Here's the question. At what share of O replaced by Br does the lattice parameter a of TaWO4 (Cmmm) reach 7.05 Å, within 0.05 Å? We answer it with PBE calculations in the unnamed plane-wave code. Runs are possible at 0, 3.12, 6.25 and 12.5 %. That's the full list.

We start at 3.12 %. That gives 7.19 Å. The value is too high. To see which way it moves, we need a second run. At 6.25 % it's 7.28 Å.

Wrong way. Other side, then: 0 %. There we get 7.06 Å. That is close enough to 7.05 Å. The search is done after three runs.